## BaTiO3 (P4mm): the biaxial strain in the (001) plane that gives a chosen band gap

The band gap of BaTiO3 (P4mm) should reach 1.783 eV within 0.006 eV. The biaxial strain in the (001) plane is varied to find the point. Method: PBEsol, program: ABINIT. The crystal structures were relaxed beforehand with PBE. The choice is limited to -3.6, -2.4, -1.2 and 0 %. Runs at other settings are not possible.

Run 1, at 0 %: 1.771 eV. Run one was at an extreme setting. The value was below the target. Only one direction is left to search. −2.4 % was tried next. Result: 1.827 eV.

The target lies between the results at −2.4 % and 0 %. The next run is at −1.2 %, between the two. It gives 1.799 eV. −1.2 % and 0 % are adjacent settings. Their results bracket the target of 1.783 eV. Neither lies within the tolerance. The nearer one is 0 %, giving 1.771 eV. The target would be reached at about −0.5 % on a straight line between them.